## Which of the crystals that contain indium reaches the wanted longitudinal speed of sound

The aim here is to find which of 14 crystals that contain indium has a longitudinal speed of sound of 5.140 km/s within 0.070 km/s, calculating the longitudinal speed of sound with GFN1-xTB in tblite for one candidate at a time. Known values of the mean atomic mass for all candidates are collected in the following table.

\begin{tabular}{lr}
\hline
candidate & mean atomic mass (u) \\
\hline
In3As2P (P3m1) & 87.5 \\
AlGa3In2P6 (C2) & 54.3 \\
Al10GaInAs12 (Amm2) & 56.4 \\
AlIn5As2P4 (P3m1) & 72.9 \\
Al3Ga2InAs4P2 (P1) & 58.1 \\
AlGa3In2As3P3 (Cm) & 65.3 \\
Sc2Ga5InN8 (P-42m) & 41.6 \\
AlGa3In2AsP5 (P1) & 58.0 \\
ScAlGa2In4N8 (C2) & 48.9 \\
AlGaInP3 (Imm2) & 50.7 \\
Ga3InAs4 (P3m1) & 78.0 \\
In7As5P2 (R3m) & 88.6 \\
In3AsP2 (Pmm2) & 80.2 \\
InP (NiAs type) & 72.9 \\
\hline
\end{tabular}

For crystals that contain indium, previous results indicate that the longitudinal speed of sound is mostly lower when the mean atomic mass is higher, and the search made use of this.

The first calculation, for In3AsP2, gives a longitudinal speed of sound of 4.239 km/s. Since the result lies below the target, the next candidate has a lower mean atomic mass. It is Al10GaInAs12, at 56.4 u, and it gives 4.860 km/s. Drawing a straight line through the last two points gives a mean atomic mass of roughly 45.7 u for the target, and the nearest remaining candidate, ScAlGa2In4N8 (48.9 u), yields 4.667 km/s. The result for ScAlGa2In4N8 moved away from the target, against the rule of thumb, so the mean atomic mass is evidently not all that counts. The search goes on. As the result falls short of the target, Sc2Ga5InN8, with a lower mean atomic mass of 41.6 u, is calculated next and gives 5.109 km/s. This crystal meets the target within the tolerance and ends the search.